## The biaxial strain in the (010) plane that gives BaMgMnO3 (Imm2) a chosen volume per atom

The task is to find a biaxial strain in the (010) plane for BaMgMnO3 (Imm2). At that biaxial strain in the (010) plane, the volume per atom should be 13.57 Å³, within 0.03 Å³. Calculations with MACE-MPA-0+D3(BJ) in MACE 0.3.16 answer this. The settings at which a calculation may be performed are restricted to -3, -2, -1 and 0 %.

At 0 %, the first run yields 14.06 Å³.

So far the result was too high. It is known that stretching a crystal usually gives it more volume. That pointed to -1 % as the next setting. The run gave 13.89 Å³.

Draw a straight line through the last two results. It meets the target near -2.9 %. The closest setting is -3 %, which gives 13.56 Å³.

The value is close enough to the target. No further runs are needed.